Films that contain cobalt: screening for a given density of states near the Fermi level

Goal: find which of 9 films that contain cobalt comes to a density of states near the Fermi level of 1.2 states/eV per atom, within 0.1 states/eV per atom. I ran PBEsol in VASP, one candidate after another. From earlier calculations I have the mean nearest-neighbour distance for every candidate:

| candidate | crystal structure | film | mean nearest-neighbour distance (Å) |
|---|---|---|---|
| Co5Pd(110) | P4/mmm | 5.4 Å | 2.402 |
| CoNi2(100) | C2/m | 12.0 Å | 2.418 |
| CoCu(10-10) | P-3m1 | 6.5 Å | 2.410 |
| GaFeCo2(110) | – | 8 Å, Ga at the surface | 2.377 |
| CoRuSi2Sb2(11-20) | R3m | 4.2 Å | 2.334 |
| Co4Ni2Pd3(001) | – | 12 Å, Ni at the surface | 2.484 |
| LaCo2B2(100) | I4/mmm | 7.1 Å | 2.111 |
| Th2Co3RuAs4(100) | – | 8 Å, Ru at the surface | 2.435 |
| CoSi2(111) | fluorite | 12.3 Å | 2.281 |

Earlier results for films that contain cobalt show that those with a larger mean nearest-neighbour distance mostly have a higher density of states near the Fermi level. I used this to guide the choice.

For CoSi2(111), the first one I calculated, the density of states near the Fermi level is 0.5 states/eV per atom.

That is too low, so next is a crystal with a larger mean nearest-neighbour distance: Co4Ni2Pd3(001), with 2.484 Å. It gives 1.4 states/eV per atom.

By a straight line through the two latest results, the target lies near a mean nearest-neighbour distance of 2.439 Å. So next is Th2Co3RuAs4(100), at 2.435 Å: 0.6 states/eV per atom.

After three runs, the search ends without a match. Going by the results so far and the rule I used to pick candidates, the crystal I am after should have a mean nearest-neighbour distance between 2.435 Å and 2.484 Å, but none of the untried candidates falls in that range. The closest I got was Co4Ni2Pd3(001), at 1.4 states/eV per atom.